This search covers 12 films that contain indium and targets an electron affinity of 4.21 eV within 0.03 eV. The electron affinity is calculated for each candidate in turn, with PBEsol in CP2K 2026.2.

We start from the mean nearest-neighbour distance of the candidates, as found in earlier calculations.

| candidate | crystal structure | film | mean nearest-neighbour distance (Å) |
|---|---|---|---|
| AlInSbP(11-20) | P3m1 | 4.3 Å | 2.461 |
| In6SbAs5(010) | Cm | 6.5 Å | 2.672 |
| AlIn2As2P(010) | Imm2 | 6.2 Å | 2.534 |
| InCuSe2(110) | I-42d | 4.1 Å | 2.440 |
| In3Sb2As(100) | I-4m2 | 6.8 Å | 2.761 |
| InTlTe2(101) | I4/mcm | 10.9 Å | 2.925 |
| Sr2InPO6(110) | Fm-3m | 5.4 Å | 1.811 |
| GaIn2SbAs2(100) | Imm2 | 8.8 Å | 2.566 |
| Al2GaIn2P5(11-20) | R3m | 4.0 Å | 2.349 |
| In3Sb2P(010) | Imm2 | 13.4 Å | 2.660 |
| GaInAsP(11-20) | – | 8 Å, As at the surface | 2.431 |
| InP(110) | zinc blende | 16.9 Å | 2.544 |

In earlier results for films that contain indium, candidates with a larger mean nearest-neighbour distance were mostly those with a larger electron affinity. This informs which one we try next. The first candidate is AlInSbP(11-20), with an electron affinity of 3.89 eV. The result is below the target. Next is In3Sb2P(010), with a larger mean nearest-neighbour distance of 2.660 Å, giving 4.23 eV. This crystal fits the search, and no further candidates need to be checked.